### Density of NiIrRu2 (Pmm2) as a function of strain along [100] under uniaxial stress

We search for the strain along [100] under uniaxial stress that brings the density of NiIrRu2 (Pmm2) to 14.038 g/cm³ within 0.006 g/cm³, using PBE in SIESTA. We can run calculations only at 0, +0.5, +1 and +1.5 %.

A first calculation at 0 % returns 14.081 g/cm³. The current result is too high, and stretching a crystal usually lowers its density. The search therefore tries +0.5 % next and obtains 14.051 g/cm³. Progress is in the right direction but insufficient, so we push on to +1 %. This gives 14.020 g/cm³. The available settings do not include one that hits the target. Settings +0.5 % and +1 % are adjacent and their results enclose 14.038 g/cm³, but both miss the tolerance. Setting +0.5 % gives the closer value, 14.051 g/cm³. A straight line through the two results crosses the target at about +0.71 %.